Selecting one of the crystals of space group I-43d by its elastic constant C12

Our task is to find, among 8 crystals of space group I-43d, a crystal whose elastic constant C12 equals 143 GPa within 5 GPa. Calculations with MACE-MPA-0 in MACE are carried out for one candidate at a time.

Earlier work has established the volume per atom of all candidates. The values are as follows.

```
candidate,volume per atom (Å³)
Sn3N4,15.49
Ba4Sb3,43.48
Ge3N4,11.78
In4Si3O12,13.00
La4Sn3,33.53
La3Pd3As4,22.86
La3Au3As4,24.29
Si3N4,9.75
```

The choice is guided by a tendency seen in earlier results for crystals of space group I-43d: a larger volume per atom mostly goes with a lower elastic constant C12.

For In4Si3O12, the first candidate, the elastic constant C12 is found to be 46 GPa. The value lies below the target, which points to a crystal with a smaller volume per atom. For Si3N4, with 9.75 Å³, the result is 197 GPa. A linear estimate from the last two results places the target near a volume per atom of 10.91 Å³. The closest remaining candidate is Ge3N4, with 11.78 Å³. It yields 144 GPa. The result matches the target of 143 GPa within the tolerance, so this is the crystal we were looking for.